## SiGe (P-6m2): in-plane stress against biaxial strain in the (10-10) plane

We look for the biaxial strain in the (10-10) plane at which SiGe (P-6m2) has an in-plane stress of −1.5 GPa. A deviation of up to 0.3 GPa is accepted. Each run is an r2SCAN calculation with VASP. Only the settings -1.5, -0.75, +0.75 and +1.5 % are available for runs.

The first run, at +0.75 %, gives 1.5 GPa. The search stands at a value that is too high. It is known that more stretching needs more tensile stress. Following that, the next setting is −1.5 %. It gives −3.2 GPa. Drawing a straight line through the last two results gives about −0.69 %. The next run is at −0.75 %, the nearest option. The result is −1.5 GPa. That is close enough to −1.5 GPa. We stop after three runs.